Here the task is to find, among 10 crystals that contain selenium, a crystal whose minimum direct gap is 2.348 eV, with a tolerance of 0.050 eV. Each candidate is calculated separately with PBE0, running VASP. For the structures I relied on a prior relaxation with PBEsol, a separate method from the one behind these numbers. I already know the mean atomic mass of all candidates. Here it is:

| candidate | mean atomic mass (u) |
|---|---|
| Cd4TeSe2S (P3m1) | 95.91 |
| Cu2HgSiSe4 (I-4) | 83.96 |
| Sr3GeSe4 (Pm-3m) | 81.42 |
| Zn3Cd2Se2S3 (R3m) | 67.51 |
| Mg2Cd2TeSe3 (R3m) | 79.74 |
| Cd4TeSeS2 (P3m1) | 90.04 |
| CdHgTeSe (P3m1) | 129.89 |
| ZrPbSeO2 (P4/mmm) | 81.88 |
| MgSc4CdSe8 (F-43m) | 67.74 |
| Ge2TeSe (R-3m) | 87.96 |

I rely on a pattern seen earlier for crystals that contain selenium: those with a higher mean atomic mass mostly show a smaller minimum direct gap. For Sr3GeSe4, the first candidate, I find 2.245 eV. That is too low, so I turn to a crystal with a lower mean atomic mass: MgSc4CdSe8, at 67.74 u. It gives 2.370 eV. This is close enough to the target of 2.348 eV, so I stop here with this crystal after two runs.